We want the pressure at which CdTe (zinc blende) has a band gap of 0.755 eV, give or take 0.010 eV. The runs below use PBE in GPAW. The settings available are 0, 1, 2 and 4 GPa. No other values can be run.

Starting at 0 GPa, the run gives 0.611 eV.

The first run already used the setting at the end of the range, and the value came out too low. That leaves only the settings on one side to try, so the next run was 2 GPa. It gave 0.760 eV.

That meets the target within the tolerance, and the search ends here.